Searching among crystals of space group I-4 for a prescribed formation energy

The formation energy is to be calculated, candidate by candidate, for 9 crystals of space group I-4 until one matches -1.48 eV/atom within 0.10 eV/atom. All runs use MACE-MPA-0 in MACE.

The candidates and their volume per atom, as obtained in earlier calculations, are:

| candidate | volume per atom (Å³) |
|---|---|
| SrCaTaGaO6 | 12.348 |
| Zr2HfNbO8 | 11.505 |
| BeSeO4 | 13.625 |
| WSnS4 | 31.781 |
| Cu4SiGeO8 | 11.967 |
| GeSnS4 | 27.285 |
| ZrHfSn2O8 | 11.792 |
| In4SbAs2P | 30.300 |
| Si4GeSnC2 | 16.102 |

For crystals of space group I-4, a higher formation energy has mostly been found together with a larger volume per atom, and the selection relies on this.

For SrCaTaGaO6, the first candidate, the formation energy comes out as -2.91 eV/atom.

The result falls short of the target. We turn to GeSnS4, whose volume per atom is larger at 27.285 Å³, and obtain -0.33 eV/atom.

The value is too high. Next comes Si4GeSnC2, with a smaller volume per atom of 16.102 Å³, giving 0.28 eV/atom.

Against expectation, the value for Si4GeSnC2 moved away from the target, showing that volume per atom is not all that counts. Since the value lies above the target, we choose BeSeO4, a crystal with a smaller volume per atom (13.625 Å³). It returns -1.48 eV/atom.

After four runs, this crystal is identified as the one sought.